Take TaNbVN3 (P3m1). We change its strain along [1-100] under uniaxial stress until the density is 10.25 g/cm³, within 0.01 g/cm³. The calculations are LDA, done in VASP 6.6.1. There are runs at -1, 0, +1 and +2 %. Those are the only settings we can use.

The search begins at -1 %, which gives 10.42 g/cm³. Right now we are too high. From physics, stretching a crystal usually lowers its density. So the next run should use 0 %. That run gives 10.37 g/cm³. Use the last two points for a linear estimate. That gives about +2.4 %. The available setting nearest to it is +2 %, with 10.25 g/cm³. This is close enough to 10.25 g/cm³. We are done, after three runs.